Runs with r2SCAN in the unnamed code determine at which strain along [11-20] under uniaxial stress the product of resistivity and mean free path of NbB2 (P6/mmm) equals 6.34 ×10⁻¹⁶ Ω m², within 0.02 ×10⁻¹⁶ Ω m². The available runs cover -2, -1, 0, +1 and +2 % and no other settings.

At 0 %, the first calculation yields 6.03 ×10⁻¹⁶ Ω m². To find the direction after a result below the target, we run at -1 % and obtain 5.98 ×10⁻¹⁶ Ω m². The last step went the wrong way, so the next run moves to the other side, to +1 %. It gives 6.23 ×10⁻¹⁶ Ω m². A straight line through the last two runs reaches the target at about +1.9 %. The nearest available setting is +2 %, which gives 6.35 ×10⁻¹⁶ Ω m². That is within the tolerance, which ends the search after four runs.